The search covers 13 crystals that contain bismuth. The goal is a band gap of 1.75 eV, within 0.10 eV. Each candidate is calculated in turn with PBEsol in VASP. The structures were not relaxed with the method used here. They were relaxed with r2SCAN first. Known beforehand is the mean atomic mass of every candidate:

| candidate | mean atomic mass (u) |
|---|---|
| Ba2NbBiO6 (Amm2) | 67.25 |
| BiS2 (C2/m) | 91.03 |
| Ga2InBi2As (Cm) | 124.52 |
| Cs2RbBiF6 (Fm-3m) | 67.43 |
| InB2Bi2As (Cm) | 104.89 |
| Ca2NbBiO6 (Amm2) | 47.80 |
| NbPb2BiO6 (Amm2) | 81.23 |
| ZrCoBi (half-Heusler) | 119.71 |
| Sr4Bi2PN (Amm2) | 101.68 |
| Al2InBi2As (Cm) | 110.28 |
| YPtBi (half-Heusler) | 164.32 |
| Sr2NbBiO6 (Amm2) | 57.31 |
| La4BiSb3 (Pm-3m) | 141.24 |

Among crystals that contain bismuth, those with a higher mean atomic mass mostly have a smaller band gap. Earlier results show this. The search uses it.

First comes BiS2, with a band gap of 1.03 eV. The value is too low. So the next pick is NbPb2BiO6, whose mean atomic mass is lower, at 81.23 u. It gives 1.70 eV. This crystal is the one sought. No further candidates need checking.